The task is to find the strain along [010] under uniaxial stress at which Al7GaP8 (Pm) has a transverse strain of 0.51 %, within 0.05 %. The calculations are carried out with GFN1-xTB in tblite 0.8.0. Calculations can only be run at the following settings: -2, -1, +1 and +2 %.

Starting at +1 %, we obtain -0.24 %.

At this stage the value is too low. We know that a crystal that is stretched in one direction usually shrinks across it, so we move to -1 % and obtain 0.24 %.

From a straight line through the two most recent points, the target lies near -2.1 %. At -2 %, the nearest available setting, the result is 0.49 %.

That is within the tolerance, so the search finishes after three runs.